The task is to locate the biaxial strain in the (0001) plane for which the in-plane stress of In3SbP2 (P3m1) equals 0.933 GPa, with a tolerance of 0.200 GPa. All runs use PET-OMAD-S in UPET. Calculations are available only at -2, -1, +1 and +2 %, so the question can be answered only for these settings.

For the first run, at -1 %, the value obtained is -1.090 GPa.

Given that more stretching needs more tensile stress, and that the present value is too low, the setting +1 % follows. Its result is 1.005 GPa.

This lies within the tolerance, and the search ends.